This report covers a search among 8 crystals that contain cadmium for an elastic constant C12 of 47 GPa within 2 GPa. Each candidate is calculated separately with PBE+D3(BJ) in SIESTA.

Earlier calculations give the following values of mean nearest-neighbour distance for the candidates.

| candidate | structure | mean nearest-neighbour distance (Å) |
|---|---|---|
| Cd2TeSe | P3m1 | 2.6829 |
| Cs2CdCl4 | I4/mmm | 2.8577 |
| Cs2CdCl2F2 | I4/mmm | 2.4910 |
| Zn3CdO4 | P-43m | 2.0135 |
| MgZnCd2Te4 | I-4 | 2.7230 |
| ZnCdSe2 | P3m1 | 2.5204 |
| ZnCdTe2 | P3m1 | 2.7095 |
| CdSe | wurtzite | 2.6645 |

The choice of candidates follows a trend seen earlier for crystals that contain cadmium. Where the mean nearest-neighbour distance is larger, the elastic constant C12 is mostly lower. The search begins with Zn3CdO4, for which the result is 145 GPa. The result is too high. ZnCdSe2, with a larger mean nearest-neighbour distance (2.5204 Å), follows and gives 47 GPa. This crystal meets the target, and no further candidates need to be checked.